At which biaxial strain in the (0001) plane does the in-plane stress of ZnSnN2 (R3m) come to 6.3 GPa, within 0.7 GPa? Calculations with r2SCAN in VASP 6.6.1 are used to answer this. Calculations are available only at the following settings: -2, -1, +1 and +2 %.

The search starts at +1 %, with a result of 3.2 GPa. It is known that more stretching needs more tensile stress. As the value was too low, the search moved to +2 %, and the result was 6.2 GPa. This is within the tolerance, and the search was stopped after two runs.